### NbC (rock salt): steering its volume per atom with the biaxial strain in the (001) plane

At which biaxial strain in the (001) plane does the volume per atom of NbC (rock salt) reach 10.88 Å³, to within 0.02 Å³? Calculations with PBEsol in CP2K answer the question. The available runs cover -2.4, -1.6, -0.8 and 0 % and nothing in between.

Starting from −2.4 %, the calculation gives 10.58 Å³. So far the result is too low, and stretching a crystal usually gives it more volume. That points the search toward −1.6 %, where the value becomes 10.73 Å³. A linear estimate based on the last two runs lands at about −0.80 %, so the next run uses −0.8 %, the nearest available setting. It gives 10.87 Å³. This result falls inside the tolerance, and the search stops here.